## Identifying a crystal with a prescribed formation energy among crystals that contain molybdenum

Which of 11 crystals that contain molybdenum has a formation energy of −0.3816 eV/atom, within a tolerance of 0.0400 eV/atom? To answer this, the formation energy of individual candidates is calculated in turn with PET-MAD-S 1.6 in UPET 0.3.1.

The mean nearest-neighbour distance of each candidate is known from earlier calculations and is listed in the following table.

| candidate | mean nearest-neighbour distance (Å) |
|---|---|
| TiAl2Mo (P3m1) | 2.759 |
| MoN (P6_3mc) | 2.160 |
| NbMoSi4 (Cmmm) | 2.637 |
| Nb3Al2Mo3 (Pmm2) | 2.596 |
| TiMo3N4 (P-6m2) | 2.137 |
| HfTi2MoN4 (P3m1) | 2.137 |
| Ru2Mo2P3C (P3m1) | 2.332 |
| TiMoSi4 (P2_1/m) | 2.474 |
| WMoSi3Ge (Pm) | 2.583 |
| ZrMoCS (P-6m2) | 2.313 |
| TaW4Mo3 (Cmmm) | 2.731 |

For crystals that contain molybdenum, previous results suggest that the mean nearest-neighbour distance and the formation energy tend to rise together: those with a larger mean nearest-neighbour distance mostly have a higher formation energy. This serves as a guide in the present search.

The first candidate is ZrMoCS, with a formation energy of −0.9181 eV/atom.

To raise the result, a candidate with a larger mean nearest-neighbour distance is selected, namely Nb3Al2Mo3 (2.596 Å). It yields −0.2481 eV/atom.

Linear estimation from the two latest results indicates a mean nearest-neighbour distance of about 2.540 Å. Of those remaining, WMoSi3Ge (2.583 Å) is the nearest, and it gives −0.2732 eV/atom.

To lower the result, a candidate with a smaller mean nearest-neighbour distance is selected, namely TiMoSi4 (2.474 Å). It yields −0.3639 eV/atom.

This crystal is therefore the one that was sought, and the search ends after four runs.